Searching crystals of space group Cm for a given effective electron mass

The candidates are 12 crystals of space group Cm. The goal is an effective electron mass of 0.14 mₑ, within 0.01 mₑ. Each candidate is calculated separately with PBEsol in GPAW 26.7.0. PBE was used for an earlier relaxation of the crystal structures. For each candidate, the band gap is already known from earlier calculations. The table shows these values.

| candidate | band gap (eV) |
|---|---|
| Al4GaIn3As2P6 | 1.01 |
| AlGa2SbAs2 | 0.32 |
| In2TeS | 0.77 |
| Al3Ga3In2N8 | 1.26 |
| YGaN2 | 1.46 |
| Zn3AlGa2In3O12 | 1.23 |
| AlIn2As2P | 0.40 |
| Ga4B3P7 | 0.65 |
| Al2In2AsP3 | 0.92 |
| YGa2InO6 | 1.86 |
| HfSi2SnO8 | 2.57 |
| CaZnCd2O4 | 0.63 |

In earlier results for crystals of space group Cm, the band gap and the effective electron mass mostly rise together. Candidates with a larger band gap are therefore expected to have a larger effective electron mass. This guides the choice.

The search begins with HfSi2SnO8, which gives an effective electron mass of 0.47 mₑ.

The value is too high. Al2In2AsP3 is calculated next, because its band gap of 0.92 eV is smaller. The result is 0.09 mₑ.

A straight line through the last two results puts the target at a band gap of about 1.14 eV. Among the remaining candidates, Zn3AlGa2In3O12 comes nearest, at 1.23 eV. It gives 0.20 mₑ.

From the two latest results, a linear estimate puts the target at a band gap of 1.06 eV. The next candidate is Al4GaIn3As2P6, whose band gap is 1.01 eV. The calculation gives 0.14 mₑ.

The sought crystal has been found. No further candidates are checked.